Calculations with PBE in VASP 6.6.1 are used to answer one question: at which biaxial strain in the (001) plane does HfTiPb2O6 (P4mm) reach a mean nearest-neighbour distance of 2.0417 Å, within 0.0020 Å? Runs can only be made at -2, -1, 0, +1 and +2 %.

We start at 0 %. The result is 2.0525 Å. Here the result is too high. Since stretching a crystal usually moves its atoms apart, we can tell where to look rather than guess. The next run uses -1 %, and it yields 2.0428 Å. This is within the tolerance of the target, so the search ends after two runs.